At what pressure does the lattice parameter c of ZrH2 (I4/mmm) come to 4.2947 Å, within 0.0100 Å? I answered this with PET-OMAD-S calculations in UPET. In practice, runs were possible at the following settings and no others: 0, 5, 10 and 15 GPa.

Starting at 0 GPa gives a value of 4.3638 Å. It is known that pressure usually shortens the lattice parameters. As the result up to this point was too high, this pointed towards 10 GPa, which gave 4.2169 Å. A linear estimate based on the last two runs gives about 4.7 GPa. The nearest available setting is 5 GPa, and there the result is 4.2923 Å. This is within the tolerance, so the search ended here.

A summary of each run, in the sequence in which they were made, is given in the table below.

| pressure (GPa) | c (Å) |
|---|---|
| 0 | 4.3638 |
| 10 | 4.2169 |
| 5 | 4.2923 |